**Adjusting the biaxial strain in the (100) plane to set the density of BaTiO3 (P4mm)**

For BaTiO3 (P4mm), we searched for the biaxial strain in the (100) plane yielding a density of 6.18 g/cm³ within 0.02 g/cm³, with each run calculated at the LDA level in SIESTA. Runs can be carried out only at -1.5, 0, +1.5 and +3 %, with no intermediate settings.

The search starts at 0 % with a result of 6.30 g/cm³. So far the value is too high. It is known that stretching a crystal usually lowers its density, and the search therefore continues with +1.5 %, for which we obtain 6.17 g/cm³. This value is within the tolerance, so the search ends after two runs.